Selecting a crystal by its bulk modulus from among crystals that contain gallium

Which of 12 crystals that contain gallium has a bulk modulus of 28.65 GPa, within 5.00 GPa? The bulk modulus is calculated for one candidate at a time, with PET-OMAD-S in UPET.

Earlier calculations give the mean nearest-neighbour distance for each candidate, as shown below.

| candidate | mean nearest-neighbour distance (Å) |
|---|---|
| Al3GaIn2N6 (Cm) | 1.9377 |
| Al4Ga2As3N3 (P3m1) | 2.0838 |
| AlGaIn2Sb4 (P-42m) | 2.7067 |
| AlGaCu10Hg4 (Cmmm) | 2.5517 |
| GaIn2P3 (I-4m2) | 2.4604 |
| GaN (zinc blende) | 1.9482 |
| GaIn3As3N (Pmm2) | 2.4153 |
| AlGaAsP (Pm) | 2.3822 |
| Ga2In4As3P3 (P3m1) | 2.4815 |
| Sc3GaInN5 (Cm) | 2.1831 |
| Ga2CdTe4 (I-4) | 2.6614 |
| Ga2InSbN2 (P3m1) | 2.1265 |

Earlier results for crystals that contain gallium show that those with a larger mean nearest-neighbour distance mostly have a lower bulk modulus. This guides the choice of the next candidate.

We begin with Ga2In4As3P3, which gives 61.45 GPa. The result exceeds the target. The next candidate therefore has a larger mean nearest-neighbour distance: Ga2CdTe4 (2.6614 Å), which gives 29.19 GPa. With this value the target of 28.65 GPa is met within the tolerance, and this crystal is taken as the one sought.